# Finding a target Debye temperature among crystals of three elements

The question here was which of the 14 crystals of three elements reaches a Debye temperature of 184.30 K to within 7.00 K. I used EAM in LAMMPS 22 Jul 2025 and calculated the candidates one after the other.

For each candidate, the volume per atom is known from earlier calculations, as shown in the following table.

```
candidate  structure  volume per atom (Å³)
CoNi2Pt         Pmmm                  11.6
CoNi2Pd         C2/m                  12.1
CoNi2Cu         Cmmm                  11.2
CoNiCu2         Cmmm                  11.4
AgAu2Pt        P-6m2                  16.5
Co3Pd3Pt2       P4mm                  13.3
Fe2PdPt5      I4/mmm                  13.9
TaWMo4          Cmmm                  16.0
Ta8Co3Ni        P422                  15.7
Ti3Cu7Mo3        R3m                  14.1
Co2Ni2Ag        R-3m                  12.4
Ni2AgAu         Pmm2                  14.4
Fe4CoPt5      P4/mmm                  12.8
CoNi3Pd4        R-3m                  13.2
```

For crystals of three elements, earlier results suggest that the Debye temperature is mostly lower when the volume per atom is larger. I used this rule to pick candidates. For Co2Ni2Ag, the first candidate, I got a Debye temperature of 348.70 K. Since the result was above the target, I moved to a larger volume per atom and tried TaWMo4 (16.0 Å³), which gave 397.11 K. The result of TaWMo4 went against the trend I had assumed, which means the volume per atom does not explain everything. I continued with the remaining candidates. Since the result was above the target, I moved to a larger volume per atom and tried AgAu2Pt (16.5 Å³), which gave 182.48 K. So this is the crystal I was searching for, and I stopped at this point.